### Finding the strain along [1-100] under uniaxial stress that gives AlN (wurtzite) its desired volume per atom

At which strain along [1-100] under uniaxial stress does the volume per atom of AlN (wurtzite) reach 10.333 Å³, within 0.020 Å³? Calculations with PET-MAD-S 1.6 in UPET are used to answer this question. Calculations are available only at the following settings: -3, -1.5, 0, +1.5 and +3 %.

Starting at 0 % gives a value of 10.406 Å³.

It is well established that stretching a crystal usually gives it more volume. As the current result was too high, the setting -3 % was the sensible next choice, and it returned 10.240 Å³.

Drawing a straight line through the last two points places the target near -1.3 %. The run is made at -1.5 %, the nearest possible setting, and returns 10.323 Å³.

That is close enough to the target of 10.333 Å³, so the search stops after three runs.